For GaSe (single layer), the question is at which biaxial strain in its plane the maximum zone-centre phonon frequency without LO shift reaches 300.3 cm⁻¹, within 0.7 cm⁻¹. Calculations with r2SCAN in VASP answer it one run at a time. It helps to keep in mind that the calculations cover just 0, +1, +2 and +4 %, and nothing beyond these settings.

A first calculation at +1 % yields 303.9 cm⁻¹. That is too high, and a single run does not show which way to move, so a second run is made at +2 %. It gives 300.5 cm⁻¹. The target of 300.3 cm⁻¹ has now been reached closely enough, and the search finishes after two runs.